**Which shear strain between [110] and [001] brings GaN (zinc blende) to the desired band gap**

For GaN (zinc blende), the aim was to find the shear strain between [110] and [001] at which the band gap reaches 1.73 eV, to within 0.01 eV. The calculations were made with PBEsol in VASP 6.6.1. Only the settings 0, +1.5, +3 and +4.5 % can be run, and no values in between.

The starting point was +1.5 %, where the result was 1.67 eV. The result is too low, but a single run cannot indicate the direction. A second run at +3 % gave 1.61 eV. On a straight line through the two latest runs, the target falls at about 0.0 %. The run at 0 %, the closest available, gave 1.73 eV. With this result the target is met within the tolerance, after three runs.